We look for the biaxial strain in the (0001) plane at which Al6GaN7 (R3m) has a density of 3.702 g/cm³. A deviation of up to 0.006 g/cm³ is accepted. Each run is a PBEsol calculation with VASP. Runs are only possible at -1, -0.5, 0, +0.5 and +1 %.

We start at 0 %. The result is 3.685 g/cm³. So far the result is too low. From physics, stretching a crystal usually lowers its density. The next setting is chosen on the side this points to. -1 % gives 3.745 g/cm³. From a linear estimate, the target lies at about -0.28 %. We pick -0.5 %, the nearest available setting, and get 3.715 g/cm³. None of the available settings hits the target of 3.702 g/cm³. It sits between the results for the adjacent settings -0.5 % and 0 %. Both are outside the tolerance. Of the two, -0.5 % is closer, with 3.715 g/cm³. Linear interpolation reaches the target at about -0.28 %.